At which biaxial strain in the (001) plane does the volume per atom of CoPdPt2Si2Ge2 (I4mm) hit 14.43 Å³, within 0.01 Å³? We find out by running PET-OMAD-S calculations in UPET 0.3.1. The settings available for runs are 0, +0.5, +1 and +1.5 %, and only those.

Starting point: +1 %, which gives 14.34 Å³.

So far the result is too low. We know that stretching a crystal usually gives it more volume, so that points to +1.5 % as the next setting. It gives 14.43 Å³.

Close enough to the target of 14.43 Å³, so we are done after two runs.